A screen of crystals of space group P-3m1 by minimum direct gap

The target is a minimum direct gap of 0.50 eV, within 0.10 eV. There are 11 crystals of space group P-3m1 to choose from. Candidates are calculated one by one, using revPBE in GPAW. The geometries were not relaxed in this step. They had been relaxed with PBE before. The table lists the mean atomic mass of each candidate. These values are already known.

```
candidate	mean atomic mass (u)
LaScAl2O6	33.38
BaSrMg4P4	44.61
BaSrMg4As4	62.19
Cs2RbPb3I9	141.00
Cs2LiPb3I9	135.76
K3NaCr2O8	26.59
Cs2TlPb3I9	148.93
Lu2O3	79.59
BaSrMg4Bi4	115.81
LaLuAl2O6	46.38
BaSrMg4Sb4	80.92
```

Earlier results for crystals of space group P-3m1 show a trend. Those with a higher mean atomic mass mostly have a smaller minimum direct gap. This guides the choice. The first calculation is for K3NaCr2O8. It gives a minimum direct gap of 2.95 eV. This lies above the target. A higher mean atomic mass should help. BaSrMg4Bi4 is taken next, with a mean atomic mass of 115.81 u. The result is 0.55 eV. This is the crystal we were looking for.